Aim: find the pressure at which In2Co (Fddd) has a change in volume per atom of -6.21 %, within 0.30 %. Method: HSE06, run in the unnamed plane-wave code. Calculations are limited to 2.5, 5, 7.5 and 10 GPa.

A first run is made at 2.5 GPa. It gives -2.34 %. The first run used the setting at one end of the range, and its value was too high. Only settings on one side remain, so 5 GPa is next. It gives -4.39 %. A straight line through the last two runs reaches the target at about 7.2 GPa. The nearest available setting, 7.5 GPa, gives -6.22 %. This lies close enough to the target of -6.21 %, and the search stops after three runs.